Among 16 crystals that contain tin, I looked for one with an effective electron mass of 0.21 mₑ within 0.01 mₑ, calculating the effective electron mass with r2SCAN in VASP 6.6.1 for one candidate at a time. The band gap of every candidate is known from earlier calculations and is given in the following table.

```
candidate     structure  band gap (eV)
MgGe2SnO7            C2           3.44
SnSiO4            P-6m2           3.54
ZrHfSn2O8            P2           3.82
SiGe2SnO8          Pmmn           2.57
KYSn2O6           Fm-3m           2.49
SiGe2Sn3N8           Pm           1.46
Zr2TiSnO8          C222           3.63
ZrSnPb2O6         Fm-3m           3.03
Mg4TiSnO8         F-43m           3.72
Si3Ge5Sn2C10         C2           1.54
Sr2HfSnO6          C2/m           4.93
TiSn3S8            R-3m           0.87
K2SnI6            Fm-3m           0.30
CsRbSnI5F          Imm2           1.00
ZrHfSn2S8          C2/m           0.72
Ge2SnS2O4            P1           2.23
```

I chose candidates using a trend seen in earlier results for crystals that contain tin: those with a larger band gap mostly also have a larger effective electron mass.

The first candidate was ZrSnPb2O6, for which I obtained an effective electron mass of 0.30 mₑ.

Since the result is above the target, the next candidate was SiGe2SnO8, with a smaller band gap of 2.57 eV. This gave 0.28 mₑ.

A straight line through the last two results puts the target at a band gap of about 0.96 eV. Of the remaining candidates, CsRbSnI5F comes closest, at 1.00 eV, and it gave 0.31 mₑ.

The result for CsRbSnI5F moved away from the target, contrary to the rule of thumb, so the band gap is evidently not all that matters. I continued the search nonetheless. Since the result is above the target, the next candidate was TiSn3S8, with a smaller band gap of 0.87 eV. This gave 0.59 mₑ.

With TiSn3S8, the value went the wrong way, despite the rule of thumb. I conclude that the band gap is not all that counts, and I continued with the remaining candidates. Since the result is above the target, the next candidate was K2SnI6, with a smaller band gap of 0.30 eV. This gave 0.22 mₑ.

This matches the target of 0.21 mₑ within the tolerance, so the search ended here after five runs.